### Which share of Si replaced by Ga gives Si4GeSn3 (P-43m) the density of states near the Fermi level I wanted

I searched for the share of Si replaced by Ga at which the density of states near the Fermi level of Si4GeSn3 (P-43m) comes to 0.114 states/eV per atom, with a tolerance of 0.030 states/eV per atom, running LDA in CP2K 2026.2. The only settings I can do runs at are 0, 6.25, 12.5 and 25 %.

My first run was at 12.5 %, which gives 0.179 states/eV per atom. That is too high, and one run doesn't tell me which way to go, so I made a second run at 0 %. It gives 0.034 states/eV per atom. From a linear estimate on the last two runs, the target should be at about 6.9 %. I went with 6.25 %, the nearest option, and it gives 0.161 states/eV per atom. The target of 0.114 states/eV per atom lies between the results for 0 % and 6.25 %, which are neighbouring settings, but neither result is within the tolerance. The closer one is 6.25 %, with 0.161 states/eV per atom. A straight line between the two results reaches the target at about 3.9 %.

Here are all the runs I just described, in the order I made them:

| share replaced (%) | DOS within 0.4 eV of the Fermi level (states/eV per atom) |
|---|---|
| 12.5 | 0.179 |
| 0 | 0.034 |
| 6.25 | 0.161 |